**Search over biaxial strain in the (001) plane for a chosen in-plane stress of In2TeS (Fmmm)**

The task is to find the biaxial strain in the (001) plane at which the in-plane stress of In2TeS (Fmmm) reaches 0.4 GPa, within 0.1 GPa. Calculations with r2SCAN in VASP 6.6.1 answer this. Calculations are available only at -1.6, -0.8, +0.8 and +1.6 %.

At −1.6 %, the first run gives −1.0 GPa.

A result that is too low calls for a change of setting. The change is chosen because more stretching needs more tensile stress. +0.8 % is taken next. It yields 0.4 GPa.

This is within the tolerance. The search ends here.